The question was which of 17 crystals that contain magnesium has a formation energy of −1.29 eV/atom, within 0.10 eV/atom. The formation energy was calculated with PBEsol in VASP, for one candidate at a time.

Listed below is the volume per atom of each candidate, taken from earlier calculations.

```
candidate,structure,volume per atom (Å³)
MgAg2SiS4,P1,21.086
MgZnCu6,P4/mmm,12.322
SrCaMg2O8,P-1,11.463
MgZn2CuO4,Pm,11.737
MgTi4CoO8,F-43m,10.564
Cs2Mg2I3Br3,P-6m2,36.691
Mg2Zn4CdSnO8,P1,12.985
Mg6CuAu,P4/mmm,18.517
MgHg2O3,Cmc2_1,15.421
MgGaCu2,I-4m2,13.862
Mg3HgF8,Pmmm,12.551
MgZrAl2O6,Imm2,9.505
MgSc2O4,I4/mmm,10.743
Mg2HgSe2S,I-4m2,25.751
MgHg4S5,I-4m2,24.873
MgCd3Sn4O8,P3m1,16.131
MgCuSe2,P-6m2,21.683
```

The candidates were chosen with the help of earlier results for crystals that contain magnesium, in which a larger volume per atom mostly goes together with a higher formation energy.

1. First, MgAg2SiS4 was calculated, with a result of −0.65 eV/atom.
2. Too high a result was obtained, and the next candidate, MgCd3Sn4O8, was picked for its smaller volume per atom of 16.131 Å³. Its result is −1.28 eV/atom.

This lies within the tolerance, and the search was stopped after two runs, with this crystal as the result.